This section finds the pressure at which MgZn2SnO4 (P-42m) has a density of 5.365 g/cm³, within 0.020 g/cm³. The runs use PBE in GPAW 26.7.0. Runs are available only at 0, 4, 8 and 12 GPa.

The first run, at 0 GPa, gives 5.021 g/cm³.

So far the value is too low. It is known that pressure raises the density. The search therefore moves to 8 GPa, which gives 5.363 g/cm³.

This meets the target of 5.365 g/cm³ within the tolerance. The search is complete.